Calculations with PBEsol, done in the unnamed plane-wave code, are used to find the share of Ga replaced by Al at which the mean nearest-neighbour distance of Ga4SbAs2P (Cm) comes to 2.4235 Å, within a tolerance of 0.0007 Å. For reference, the available settings are 0, 25, 50, 75 and 100 %, and no others.

Starting at 50 %, the calculation gives 2.4321 Å. With the value too high and only one point so far, we add a run at 25 %, which gives 2.4264 Å. The last step went the right way but not far enough, so the next run is at 0 %, further on. It gives 2.4240 Å. That is close enough to the target of 2.4235 Å, and the search stops here.